The question is which of 11 elemental crystals has a shear modulus within 2.0 GPa of 26.3 GPa. SevenNet-l3i5 calculations in SevenNet 0.13.0 are done for one candidate at a time.

The table below lists the volume per atom of each candidate, taken from earlier calculations.

```
candidate  structure  volume per atom (Å³)
Ge           diamond                23.759
Al               hcp                16.484
Co               fcc                10.939
Mg               fcc                22.995
Sc               hcp                24.716
Pd               fcc                15.462
Ir               fcc                14.557
Ge              Ia-3                21.995
Si           diamond                20.421
Tc               hcp                14.597
Fe               bcc                11.483
```

Earlier results for elemental crystals show that those with a larger volume per atom mostly have a lower shear modulus. This was used to guide the choice.

1. The first candidate is Si, with a shear modulus of 48.1 GPa.
2. The value is above the target, and Ge (diamond), with a larger volume per atom of 23.759 Å³, is tried next. It gives 26.9 GPa.

The result matches the target of 26.3 GPa, so this is the crystal sought. The search took two runs.